Target density within crystals of space group C222

This search goes through 15 crystals of space group C222 looking for a density of 5.78 g/cm³ (tolerance 0.20 g/cm³). Each candidate is calculated on its own, using PBEsol in CP2K 2026.2. The mean atomic mass of each candidate is already known:

| candidate | mean atomic mass (u) |
|---|---|
| CdHg2Te3 | 149.40 |
| Hf3TiO8 | 59.28 |
| TiSi2O6 | 22.23 |
| AuPdSn8 | 125.31 |
| ZrV2Si6 | 40.18 |
| Ga4CdNiBi4 | 128.59 |
| Si2GeS6 | 35.68 |
| Zr2HfTiO8 | 44.73 |
| HfNb3O8 | 48.77 |
| Zr3HfO8 | 48.35 |
| Hf3SnO8 | 65.18 |
| ZrHfSn2S8 | 63.63 |
| CdHg2Se3 | 125.08 |
| CdHg2S3 | 101.63 |
| Al8Cu3Ru | 42.30 |

In earlier results for crystals of space group C222, those with a higher mean atomic mass mostly showed a higher density. So we lean on the mean atomic mass when choosing.

We started with HfNb3O8. Its density comes out at 6.57 g/cm³. Too high, so we chose Si2GeS6, with a lower mean atomic mass of 35.68 u. It gives 2.18 g/cm³. Going by a linear estimate, the target sits at a mean atomic mass of about 46.41 u. We ran Zr2HfTiO8 (44.73 u), the closest left, and got 5.56 g/cm³. Too low, so we chose Zr3HfO8, with a higher mean atomic mass of 48.35 u. It gives 5.65 g/cm³. That matches 5.78 g/cm³ within the tolerance, so this is our crystal.